## The strain along [0001] under uniaxial stress at which Ta2CN (P-6m2) reaches a target maximum zone-centre phonon frequency without LO shift

At which strain along [0001] under uniaxial stress does the maximum zone-centre phonon frequency without LO shift of Ta2CN (P-6m2) come to 602.20 cm⁻¹, within 0.90 cm⁻¹? We determine this with SevenNet-0 in SevenNet. Calculations are possible at -1.2, 0, +1.2 and +2.4 % and at no intermediate or further settings.

At −1.2 %, the first run yields 607.42 cm⁻¹. A first result above the target at the outermost setting leaves only one direction open. The search therefore turns to +1.2 % and finds 596.53 cm⁻¹. From a linear estimate through the last two runs, the target lies at about 0.0 %. The closest setting we can use is 0 %, which gives 602.80 cm⁻¹. This is close enough to the target of 602.20 cm⁻¹, which ends the search after three runs.

For reference, the table below collects every run from the preceding paragraphs in chronological order.

```
strain (%)  max. phonon at Γ, no LO shift (cm⁻¹)
−1.2                                      607.42
1.2                                       596.53
0                                         602.80
```